Among 10 crystals that contain antimony, I look for one whose Young's modulus is 61.5 GPa within 5.0 GPa. Each candidate gets its own HSE06 calculation in the unnamed code.

From earlier calculations I already have the formation energy for every candidate:

```json
[
  {"candidate": "MgSb2O6", "structure": "C2/m", "formation energy (eV/atom)": -1.58},
  {"candidate": "BaSrCa2Sb2O", "structure": "Imm2", "formation energy (eV/atom)": -1.71},
  {"candidate": "BaSr3Sb2O", "structure": "I4mm", "formation energy (eV/atom)": -1.72},
  {"candidate": "Al2B4Sb2As3P", "structure": "Cm", "formation energy (eV/atom)": -0.01},
  {"candidate": "MgSiSbAs", "structure": "I2_12_12_1", "formation energy (eV/atom)": -0.24},
  {"candidate": "AlB2SbAsP", "structure": "Cm", "formation energy (eV/atom)": -0.01},
  {"candidate": "InSb2BrO4", "structure": "P4/mmm", "formation energy (eV/atom)": -1.28},
  {"candidate": "BaSrAgSbO6", "structure": "I-4", "formation energy (eV/atom)": -1.67},
  {"candidate": "MgZnSi2Sb2As2", "structure": "C2", "formation energy (eV/atom)": -0.17},
  {"candidate": "GaB2SbAs2", "structure": "P3m1", "formation energy (eV/atom)": 0.05}
]
```

Earlier results for crystals that contain antimony show that those with a higher formation energy mostly have a higher Young's modulus. I use this to choose the next candidate. The search begins with AlB2SbAsP. Its Young's modulus is 187.9 GPa. Too high, so I move to a lower formation energy and pick BaSr3Sb2O (−1.72 eV/atom). The result is 64.5 GPa. With this crystal the search is complete after two runs.